The aim is to find the biaxial strain in the (001) plane at which Fe13Co3 (P4/mmm) has an in-plane stress of -3.37 GPa, to within 0.70 GPa. Runs are made with PBE in VASP. Possible runs are restricted to the settings -3, -1.5, +1.5 and +3 %.

Starting at +1.5 %, the value comes out as 3.66 GPa. So far the result is too high. From physics we know that more stretching needs more tensile stress. Following that, the next run is at -3 %, which gives -7.42 GPa.

The linear estimate from the last two runs is about -1.4 %. The nearest setting that can be used is -1.5 %. It gives -3.53 GPa. This is within the tolerance, so the search stops here.